The question is at which biaxial strain in the (0001) plane the strain normal to the plane of W2MoS6 (P3m1) reaches 0.44 %, within 0.10 %. I answered it with PET-MAD-S 1.6+D3(BJ) calculations in UPET. The settings available are -3, -1.5, +1.5 and +3 %. No other values can be run.

The first run, at +1.5 %, gives −0.46 %. At this point the result is too low. The physics helps here: a crystal that is stretched in a plane usually gets thinner across it. So −1.5 % is the sensible next step, and it returns 0.46 %. That is within the tolerance, so the search stops here. Interpolated between the runs, the setting for exactly 0.44 % is about −1.43 %.